The question here is which strain along [11-20] under uniaxial stress brings the uniaxial stress of AlGaPN (P3m1) to −3.111 GPa within 0.300 GPa. It is answered with PBE calculations in GPAW. At settings other than -2.4, -1.2, +1.2 and +2.4 %, no runs could be done.

We start at +1.2 %, which gives 1.466 GPa.

Up to this point the value was too high. It is known that more stretching needs more tensile stress, so the search moved to −2.4 % and obtained −3.181 GPa.

This meets the target within the tolerance, which ended the search.

By interpolation between the runs, exactly −3.111 GPa corresponds to about −2.35 %.